Runs with PBE in VASP 6.6.1 were made to find the biaxial strain in the (100) plane at which Ti4TaC5 (I4/mmm) had a mean nearest-neighbour distance of 2.165 Å, within 0.002 Å. Only the settings -0.8, 0, +0.8 and +1.6 % were available for the runs.

A first calculation was made at +1.6 %. The result was 2.175 Å.

Because stretching a crystal usually moves its atoms apart, a result that was too high indicated which side to search next. The workflow ran +0.8 % and obtained 2.165 Å.

This met the tolerance, and no further runs were needed. In total, two runs were made.